At which biaxial strain in the (001) plane does the volume per atom of ThGe2 (I4_1/amd) reach 23.072 Å³, within 0.030 Å³? This was determined with SevenNet-0 calculations in SevenNet. Runs are restricted to -2.25, -1.5, -0.75 and 0 %.

At 0 %, the initial value is 23.229 Å³.

The value obtained so far is too high. Since stretching a crystal usually gives it more volume, the next run uses -0.75 %, which gives 23.065 Å³.

That is close enough to 23.072 Å³, and the search concludes after two runs.